**Density of HfCo2Si2 (I4/mmm) as a function of pressure, and where it meets the target**

The task was to find, by calculation with PBE in VASP 6.6.1, the pressure at which HfCo2Si2 (I4/mmm) has a density of 9.418 g/cm³ within 0.030 g/cm³. Keep in mind that we can run it at 0, 4, 8, 12 and 16 GPa, and at no other setting.

Starting at 0 GPa, the result was 8.772 g/cm³. Up to now the value is too low. It is known that pressure raises the density. Following that, the search moves on to 8 GPa, where the result is 9.117 g/cm³. A straight line through the last two runs reaches the target at about 15.0 GPa. The nearest setting available is 16 GPa, which gave 9.424 g/cm³. This result is close enough to 9.418 g/cm³, so no further runs are needed. The search took three runs in total.

I have collected all of these runs in the table below, kept in the order in which they were made.

| pressure (GPa) | density (g/cm³) |
|---|---|
| 0 | 8.772 |
| 8 | 9.117 |
| 16 | 9.424 |